Target: a density of 5.0 g/cm³ (tolerance 0.1 g/cm³) for Ba2ScNbO6 (P4/mmm), to be reached by adjusting the share of Ba replaced by Sr. Method PBE, code VASP. No settings other than 0, 25, 50, 75 and 100 % can be run.

A first calculation at 25 % yields 5.6 g/cm³. Too high. To find the direction, a second run follows at 0 %, giving 5.9 g/cm³. A straight line through the last two runs reaches the target at about 75 %. The nearest available setting is 75 %, which gives 5.2 g/cm³. The last two results, joined by a straight line, reach the target at about 96 %. At 100 %, the nearest available setting, the result is 5.0 g/cm³. This is within the tolerance, and the search ends after four runs.